Which of the crystals of space group Pmm2 has the wanted shear modulus

The task is to find, among 15 crystals of space group Pmm2, one with a shear modulus of 110 GPa, to within 4 GPa. Each candidate is calculated separately with PET-OMat-S in UPET 0.3.1. Values of the volume per atom for all candidates, known from earlier calculations, are given here.

```
candidate     volume per atom (Å³)
MnFe2Ni5Pd4                 12.791
ScZr2V                      21.224
MgCuSeS                     22.042
TiWO5                       13.593
Nb3Co2NiRu6                 13.998
In2Ni6BiSb                  16.257
TiAlNi6                     11.534
Ca2Mg2As2IBr                35.416
Ga2In2Sb3As                 31.505
ZrNb2MoO8                   10.840
Fe2CoNi3Pd2                 12.286
Cu3TeSe                     18.335
Y2Sc3In3N8                  12.919
CrMoN2                       9.173
Mn2Co2Ni3Pd                 11.908
```

For crystals of space group Pmm2, previous results suggest a simple guide: where the volume per atom is larger, the shear modulus is mostly lower. The candidates are picked with this in mind.

We begin with Ca2Mg2As2IBr. Its shear modulus comes out as 6 GPa. Since the result lies below the target, we turn to a crystal with a smaller volume per atom. This is In2Ni6BiSb, at 16.257 Å³, and it gives 43 GPa. That is too low, so the next candidate has a smaller volume per atom: CrMoN2, with 9.173 Å³. It gives 148 GPa. The last two points, on a straight line, reach the target at a volume per atom near 11.737 Å³. The nearest candidate still untried is Mn2Co2Ni3Pd (11.908 Å³), which gives 72 GPa. A straight line through the last two results puts the target at a volume per atom of about 10.540 Å³. Of the candidates left, ZrNb2MoO8 comes nearest (10.840 Å³), and it gives 111 GPa. With this result the search is complete, and this is the crystal that was looked for.